Target: a formation energy of -0.919 eV/atom ± 0.002 eV/atom for Ba4BiSb (I4mm). Setting varied: share of Ba replaced by Sr. Method: SevenNet-0, run in SevenNet 0.13.0. Runs are possible only at the following settings: 0, 25, 50 and 100 %.

At 0 % the first run gives -0.924 eV/atom.

With the first run at the edge of the range already too low, the remaining candidates all lie on one side. The next is 25 %, with -0.920 eV/atom.

This lies within the tolerance of the target, so no further run is needed. Total: two runs.